**Adjustment of the share of Se replaced by S for a chosen density of GeSe2 (Fdd2)**

Calculations with VASP at the PBE level were used to find the share of Se replaced by S for which the density of GeSe2 (Fdd2) lies within 0.060 g/cm³ of 3.452 g/cm³. I could run the calculations only at the following settings: 0, 25, 50, 83.3 and 100 %.

The starting point was 100 %, where the value came out as 2.576 g/cm³. Since the first result, taken at the outermost setting, was too low, only one direction was left to explore. The next run used 83.3 % and returned 2.750 g/cm³.

A linear estimate from the last two results puts the target near 16 %. I used the closest available setting, 25 %, which gave 3.469 g/cm³. With this value inside the tolerance, I ended the search, having made three runs.